## The share of Ga replaced by In at which GaAlN2 (Cm) reaches a target band gap

To find where the band gap of GaAlN2 (Cm) equals 2.479 eV within 0.080 eV, we vary the share of Ga replaced by In and calculate each setting with BLYP in SIESTA 5.4.2. We use crystal structures that were previously relaxed with PBE. We compute this quantity only at 0, 25, 50, 75 and 100 %.

A first calculation at 100 % gives 1.341 eV. The search starts at one end of the range, where the value turns out too low. The remaining settings all lie on one side, and the run with 75 % returns 1.677 eV. Drawing a straight line through the two latest results places the target at about 15 %. At the nearest setting, 25 %, we find 2.456 eV. The result meets the tolerance, and no further runs are needed.